The study seeks the strain along [0001] under uniaxial stress at which Ga4InSbP4 (R3m) has a volume per atom of 23.10 Å³, within 0.01 Å³. We run r2SCAN in VASP to find it. Runs are available at -1, -0.5, 0, +0.5 and +1 % and at no other setting.

A first calculation at 0 % gives 22.95 Å³.

With the value too low, the study turns to the side that the physics favours, because stretching a crystal usually gives it more volume. It runs +1 % and obtains 23.10 Å³. The result lies within the tolerance, which ends the search after two runs.